Search for the pressure that gives PtRu9 (P-6m2) a target density

The search concerns PtRu9 (P-6m2): which pressure gives a density of 13.743 g/cm³, within 0.020 g/cm³? It is carried out with r2SCAN in VASP. Only the settings 0, 2.5, 5 and 10 GPa can be used for runs.

The first run is made at 2.5 GPa. Result: 13.453 g/cm³. So far the result is too low. It is known that pressure raises the density. The next setting was therefore 5 GPa, which gave 13.551 g/cm³.

A straight line through the two latest results meets the target at about 9.9 GPa. The setting 10 GPa is taken as nearest and gives 13.738 g/cm³. The target of 13.743 g/cm³ is met within the tolerance. The search is complete after three runs.